This section describes a search: at which biaxial strain in the (010) plane does the density of In5Ag4Au3 (Cm) come to 11.09 g/cm³, within 0.01 g/cm³? The calculations were done with r2SCAN, using VASP. Only the settings -2.25, -1.5, -0.75 and 0 % can be computed, and the search is restricted to these values.

Our starting point is 0 %, which gives 10.85 g/cm³.
The result so far is too low, and stretching a crystal usually lowers its density. On that basis the search continues with −1.5 %, which returns 11.05 g/cm³.
We need to go further in the same direction, and −2.25 % gives 11.09 g/cm³.
Since this is within the tolerance, we stop here.